We want the share of Cl replaced by Br at which LiCl (rock salt) has a Debye temperature of 356.22 K, to within 9.00 K. The runs below use r2SCAN in GPAW. Only the settings 0, 25, 50, 75 and 100 % can be used here, so any value in between has to be judged from these runs.

A first calculation at 25 % returns 381.45 K. The value is above the target. With only one point we cannot tell the direction, so we try 0 %, which gives 444.34 K. That moved away from the target. We switch to the other side and run at 50 %, which gives 338.42 K. The search ends without a match. Settings 25 % and 50 % are adjacent and bracket the target of 356.22 K, yet both miss the tolerance. Of the two, 50 % comes closest with 338.42 K. Interpolating linearly between them puts the target at roughly 40 %.